**Finding the strain along [100] under uniaxial stress that gives TiGeO4 (Pmmm) a chosen uniaxial stress**

The question is at which strain along [100] under uniaxial stress the uniaxial stress of TiGeO4 (Pmmm) reaches 3.6 GPa. A tolerance of 0.8 GPa is allowed. Calculations with PBE in CP2K 2026.2 answer it. The search is limited to the settings -2, -1, +1 and +2 %.

The search begins at -2 %. This gives -8.0 GPa.
The value so far is too low. We know that more stretching needs more tensile stress. The next setting is therefore -1 %. It gives -3.9 GPa.
A straight line through the last two runs reaches the target at about +0.8 %. The nearest available setting is +1 %. It gives 3.6 GPa.
This is within the tolerance. The search ends.